Finding a match for a given volume per atom in crystals of space group P3m1

Task: find which of 11 crystals of space group P3m1 has a volume per atom of 27.9 Å³, within 0.3 Å³. The volume per atom is calculated for one candidate at a time, with Stillinger-Weber in LAMMPS.

For every candidate, the mean atomic mass is known in advance. It is given below.

| candidate | mean atomic mass (u) |
|---|---|
| ZnHgSeS | 94.25 |
| Zn3Cd5SeS7 | 66.35 |
| Cd3SeS2 | 80.05 |
| ZnCd3TeSe3 | 95.89 |
| ZnCdHg2S4 | 88.40 |
| Cd3HgTe2SeS | 113.01 |
| ZnHg2Se3 | 117.25 |
| Zn3SeS2 | 56.54 |
| Zn5HgTe3Se3 | 95.60 |
| Hg3SeS2 | 124.14 |
| Zn2CdHgTe4 | 119.27 |

In earlier results for crystals of space group P3m1, mean atomic mass and volume per atom mostly rise together. A higher mean atomic mass points to a larger volume per atom. The next candidate is picked on that basis.

Run 1 is Zn5HgTe3Se3. The volume per atom comes out at 26.2 Å³. Below target. Next candidate: Cd3HgTe2SeS, whose mean atomic mass is higher at 113.01 u. Result: 29.9 Å³. Linear estimate from the last two results: mean atomic mass near 103.60 u. Closest remaining candidate: ZnCd3TeSe3, at 95.89 u. Result: 27.9 Å³. This is the crystal in question, and the search is done.